We ask at which biaxial strain in the (001) plane the minimum direct gap of NaBiBr2F2 (P4mm) reaches 1.46 eV within 0.01 eV, and answer this with PBEsol calculations in SIESTA 5.4.2. We compute this quantity only at -1, 0, +1 and +2 %.

We start at 0 % and obtain 1.51 eV.
Being too high, this result needs a second run to indicate the direction. At +2 %, we obtain 1.57 eV.
A linear estimate from the last two runs puts the target near −1.7 %, so we run at −1 %, the closest available setting, and obtain 1.46 eV.
With this value inside the tolerance around the target of 1.46 eV, the search concludes.